One at a time, 17 films that contain scandium are examined with PBEsol in Quantum ESPRESSO to find a crystal whose ionisation energy comes to 6.55 eV, within 0.10 eV.

For each candidate, the mean nearest-neighbour distance is already known from previous calculations:

| candidate | crystal structure | film | mean nearest-neighbour distance (Å) |
|---|---|---|---|
| YScIn2N4(010) | Cm | 8.3 Å | 2.172 |
| YSc4N5(100) | I4/m | 14.4 Å | 2.151 |
| Sc5InN6(100) | C2/m | 14.3 Å | 2.159 |
| ScGaN2(11-20) | P3m1 | 10.1 Å | 1.946 |
| ScTaN2(11-20) | P6_3/mmc | 6.1 Å | 2.062 |
| Sc2O3(100) | C2/m | 5.6 Å | 2.022 |
| ScAlO3(100) | C2/m | 12.3 Å | 1.829 |
| Sc2InN3(100) | C2/m | 13.6 Å | 2.219 |
| MgScGaO4(11-20) | R3m | 8.2 Å | 1.934 |
| Sc2GaN3(001) | I4/mmm | 13.2 Å | 2.117 |
| Y2Sc3N5(110) | I4/mmm | 7.0 Å | 2.219 |
| Ba9Sc2GaN9(0001) | – | 8 Å, Sc at the surface | 2.291 |
| YSc2InN4(100) | I-4m2 | 11.5 Å | 2.216 |
| ScIn3N4(10-10) | – | 12 Å, Sc at the surface | 2.079 |
| Sc2Ga3N5(110) | – | 8 Å, Sc at the surface | 2.066 |
| Y2ScInN4(11-20) | R3m | 5.0 Å | 2.145 |
| ScAlGaN3(110) | I4mm | 4.3 Å | 2.031 |

The choice of candidates is guided by a trend seen in earlier results for films that contain scandium, in which a larger mean nearest-neighbour distance is mostly accompanied by a lower ionisation energy.

The first calculation, for Sc2InN3(100), yields 4.13 eV. The result falls short of the target, and the search turns to a smaller mean nearest-neighbour distance. The choice is ScGaN2(11-20), at 1.946 Å, which yields 4.39 eV. The last result lies below the target, which points to a crystal with a smaller mean nearest-neighbour distance. ScAlO3(100), at 1.829 Å, produces 6.50 eV. This is the crystal the search was meant to find, and it took three runs to reach it.